The aim is to find the biaxial strain in the (001) plane at which TiNiSi2 (P4/mmm) has an in-plane stress of −11.5 GPa, within 0.9 GPa. Each run is an r2SCAN calculation in VASP. The available settings are -3, -1.5, +1.5 and +3 %, and runs at any other setting are not possible.

Run 1, at +3 %: 7.7 GPa. The search moves to +1.5 %, because the value is too high and more stretching needs more tensile stress. At +1.5 % the result is 4.1 GPa. The direction was right, but the step was too short. Continuing to −1.5 % gives −5.0 GPa. The last two results, joined by a straight line, reach the target at about −3.6 %. At −3 %, the nearest available setting, the result is −11.0 GPa. This matches the target within tolerance. Four runs in total.